## SrTi2PbO6 (Pmm2): minimum direct gap as controlled by shear strain between [001] and [100]

Target: a minimum direct gap of 2.228 eV ± 0.005 eV for SrTi2PbO6 (Pmm2). The setting varied is shear strain between [001] and [100], and each run is an LDA calculation in VASP 6.6.1. The crystal structures had been relaxed beforehand with r2SCAN, not with the method used for these calculations. The available settings are limited to 0, +1.5, +3 and +4.5 %.

Run 1 is at 0 % and gives 2.162 eV. An undershoot at the very first run, which used the outermost setting, leaves a single direction open. Moving one step in that direction, to +1.5 %, gives 2.182 eV. Drawing a straight line through the last two results puts the target near +5.0 %. At +4.5 %, the nearest setting available, the value is 2.272 eV. On a straight-line estimate the target falls at about +3.0 %, so the next run is at the nearest setting, +3 %. It gives 2.227 eV. That lies close enough to 2.228 eV, and the search stops after four runs.

The table below lists every run described above, in the order in which they were carried out.

```json
[
  {"strain (%)": 0, "minimum direct gap (eV)": 2.162},
  {"strain (%)": 1.5, "minimum direct gap (eV)": 2.182},
  {"strain (%)": 4.5, "minimum direct gap (eV)": 2.272},
  {"strain (%)": 3, "minimum direct gap (eV)": 2.227}
]
```